The question for CdTe (wurtzite) is which thickness of a film with (10-10) faces puts its minimum direct gap at 1.246 eV, allowing 0.040 eV either way. We find out with PW91 calculations in GPAW 26.7.0. The calculations start from structures that had already been relaxed with PBE. Only the settings 4, 8.1, 12.1 and 16.1 Å were available for the calculations.

Our first run is at 8.1 Å, and it comes out at 1.430 eV.

Since the value is too high and one run leaves the direction open, we add a run at 12.1 Å, giving 1.231 eV.

Since the result now agrees with the target within the tolerance, no further runs are needed.